**Si2GeSnO8 (C2): volume per atom as controlled by biaxial strain in the (100) plane**

Target: a volume per atom of 16.119 Å³ ± 0.060 Å³ for Si2GeSnO8 (C2). The setting varied is biaxial strain in the (100) plane, and each run is a MACE-MPA-0 calculation in MACE 0.3.16. The available settings are limited to -2.4, -1.2, 0, +1.2 and +2.4 %.

A first calculation at 0 % returns 16.757 Å³.

The current value is too high, and stretching a crystal usually gives it more volume. The search therefore continued with -2.4 %, which produced 16.104 Å³. The result falls within the tolerance, which completes the search.